### Search among crystals of four elements for a specified mean nearest-neighbour distance

Using VASP with PBEsol, 11 crystals of four elements are screened one at a time for a mean nearest-neighbour distance of 1.9063 Å, within 0.0200 Å.

For guidance, the table gives the already known mean atomic mass of every candidate.

```
candidate            mean atomic mass (u)
Zn2Al3GaO8 (Cm)                     29.24
Hf2SiSnO8 (Imm2)                    52.65
La3TiAl2O9 (P4/mmm)                 44.17
TiTa2Nb2N5 (I4/mmm)                 66.56
MgZnCd2O4 (Cmc2_1)                  47.31
Ti2Ni2SiSn (Pmn2_1)                 59.99
Fe5Co6NiPt2 (P4mm)                  77.26
AlGaIn2Se4 (Pm)                     80.28
Cd3BiAs2P (P-6m2)                  103.86
Sc2CdSnO6 (P-6m2)                   41.70
ScAlAsP (Pmn2_1)                    44.46
```

Among crystals of four elements, a higher mean atomic mass has mostly gone with a larger mean nearest-neighbour distance in earlier results, and the search uses this as a guide.

Starting with Ti2Ni2SiSn gives a mean nearest-neighbour distance of 2.4103 Å. Next, Zn2Al3GaO8, picked for its lower mean atomic mass of 29.24 u because the last value was too high. It returns 1.9035 Å. Since this crystal fits, the search stops after two runs.